In this section, the pressure was sought at which the band gap of ScTaO4 (Pc) reached 3.5 eV to within 0.1 eV. The runs were made with TPSS in VASP 6.6.1. The crystal structures had been relaxed beforehand with PBEsol. No settings other than 0, 3, 6 and 12 GPa could be used for the runs.

The first run, at 0 GPa, gave 3.1 eV. The opening run sat at the limit of the available settings and fell short of the target. With every remaining setting lying on one side, 3 GPa followed and gave 3.2 eV. A linear estimate from the last two runs placed the target near 12.0 GPa. The run was made at the nearest available setting, 12 GPa, and gave 3.6 eV. This result met the target of 3.5 eV within the tolerance, which ended the search after three runs.